Finding the biaxial strain in the (010) plane that gives Mn5Ir2Mo (Amm2) the wanted density

My target is a density of 12.837 g/cm³ for Mn5Ir2Mo (Amm2), with a tolerance of 0.030 g/cm³. I vary the biaxial strain in the (010) plane and calculate each setting with PBEsol in VASP. I can only run calculations at the following settings: -1.6, -0.8, 0, +0.8 and +1.6 %.

My first calculation was at 0 %. The result is 13.096 g/cm³. The value so far was too high. Since stretching a crystal usually lowers its density, I moved to +0.8 %, on the side this points to, and obtained 12.963 g/cm³. The linear estimate from the last two runs is about +1.56 %. At +1.6 %, the nearest setting I can use, the result is 12.826 g/cm³. This result lies within the tolerance, and I ended the search at this point.